**Lattice parameter c of NbIrRu2O8 (Imm2) as a function of pressure**

For NbIrRu2O8 (Imm2), the pressure is sought at which the lattice parameter c equals 6.1213 Å to within 0.0020 Å. The runs are done with r2SCAN+D3(BJ)-ATM in the unnamed code. The available settings are limited to 0, 2.5, 5 and 10 GPa.

At 2.5 GPa, the first result is 6.1318 Å.
It is known that pressure usually shortens the lattice parameters. The value so far being too high, 5 GPa was chosen next and gave 6.1214 Å.
This lies within the tolerance of the target, so the search ends.